Finding the share of As replaced by P that gives ZnInAsTe (R3m) the wanted lattice parameter a

To find at which share of As replaced by P the lattice parameter a of ZnInAsTe (R3m) comes to 7.349 Å, within 0.007 Å, we ran calculations with HSE06 in the unnamed code. Runs are possible at 0, 33.3, 66.7 and 100 % and at no other setting.

At 33.3 %, the first calculation gives 7.453 Å. The result is too high. To see which way to move, a second run is made at 66.7 %, giving 7.403 Å.

Going the same way, further than before, the run at 100 % gives 7.354 Å. That result is close enough to 7.349 Å, and the search stops.